### Finding the biaxial strain in the (010) plane that gives HfTa2V2C5 (Immm) a target density

For HfTa2V2C5 (Immm), I want the biaxial strain in the (010) plane that puts the density at 11.09 g/cm³, within 0.03 g/cm³. The runs use PET-OMat-S in UPET. Only the settings -1.6, -0.8, 0, +0.8 and +1.6 % can be calculated here.

I start at 0 %, which gives 10.94 g/cm³. The value so far is too low. Since stretching a crystal usually lowers its density, I moved to -1.6 %, which gave 11.22 g/cm³.

A linear estimate from the last two runs puts the target near -0.86 %, so I run at -0.8 %, the closest available setting. It gives 11.08 g/cm³. That is close enough to the target of 11.09 g/cm³, and the search ends here.

Here is the complete set of runs, in the sequence in which I performed them.

```
strain (%)	density (g/cm³)
0	10.94
-1.6	11.22
-0.8	11.08
```